Determination of the strain along [1-100] under uniaxial stress that yields a target volume per atom in BN (P6_3/mmc)

The target is a volume per atom of 9.13 Å³ for BN (P6_3/mmc), within 0.01 Å³. The corresponding strain along [1-100] under uniaxial stress is located by a sequence of GFN1-xTB calculations in tblite. Runs can be performed at -0.8, 0, +0.8 and +1.6 % and at no other settings.

At 0 %, the first calculation yields 9.19 Å³.

The current value is too high. It is known that stretching a crystal usually gives it more volume. The search therefore moves to -0.8 %, which yields 9.14 Å³.

Since this is within the tolerance, the search terminates here, having required two runs.